To identify, among 13 crystals that contain indium, a crystal with a shear modulus of 82.36 GPa to within 3.00 GPa, SevenNet-l3i5 calculations in SevenNet 0.13.0 are carried out for one candidate after another. The table below lists the formation energy of each candidate, taken from calculations carried out previously.

```
candidate     structure  formation energy (eV/atom)
Ga4In2Sb4AsP         Pm                     −0.1812
InCuAgPt           Pmmm                     −0.1726
ZnIn2O4          spinel                     −1.5199
AlInFe2Co4       P4/nmm                     −0.2017
TiIn3O6              R3                     −1.8608
Y6GaInN8           C2/m                     −1.2398
AlInO3              R32                     −2.1998
Zr3Ti3In2C2        P4mm                     −0.5656
Sc3InSi4O14          C2                     −2.9302
Ga2InSbAs2         P3m1                     −0.2247
GaIn5Sb4AsP          Cm                     −0.1560
YScIn2N4         I4/mmm                     −0.7350
Ga3InSb4          P-43m                     −0.1258
```

Among crystals that contain indium, a higher formation energy has generally gone together with a lower shear modulus in earlier results. The search makes use of this. The calculation for Ga3InSb4, the first candidate, yields 16.38 GPa. As the result falls short of the target, the next candidate should have a lower formation energy. AlInO3, with −2.1998 eV/atom, yields 83.71 GPa. As the value lies within the tolerance of the target, this crystal is the one sought, found after two runs.